Problem: find the thickness of a film with (11-20) faces at which the band gap of MgZn2CdS4 (P3m1) reaches 3.2 eV within 0.1 eV. The band gap is calculated with PBE in SIESTA. The geometries were taken from a prior relaxation with PBEsol. The set of permitted settings is restricted to 3.9, 5.9, 7.8 and 9.8 Å.

The first run, at 7.8 Å, gives 2.8 eV. Since the result lies below the target and one run fixes no direction, a further run is made at 9.8 Å. It yields 2.7 eV.

The last step having gone the wrong way, the next run is placed on the other side, at 3.9 Å, where the result is 3.3 eV. The result lies within the tolerance, so the search ends here.